The aim is to find the biaxial strain in the (100) plane at which the volume per atom of Si2GeN4 (Pm) reaches 11.68 Å³, within 0.01 Å³. This is determined by calculations with GFN1-xTB in tblite. Runs can be performed at -1, -0.5, 0, +0.5 and +1 %, and at no other setting.

Starting at +1 %, the calculation returns 11.95 Å³. It is known that stretching a crystal usually gives it more volume. As the value was too high, the search moved to +0.5 %, and the result was 11.88 Å³. Linear estimation from the last two runs places the target near -0.93 %. The closest available setting, -1 %, gives 11.68 Å³. The deviation from the target is within the tolerance. The search therefore ends.

The runs described above are given in the table below in chronological order.

| strain (%) | volume per atom (Å³) |
|---|---|
| 1 | 11.95 |
| 0.5 | 11.88 |
| -1 | 11.68 |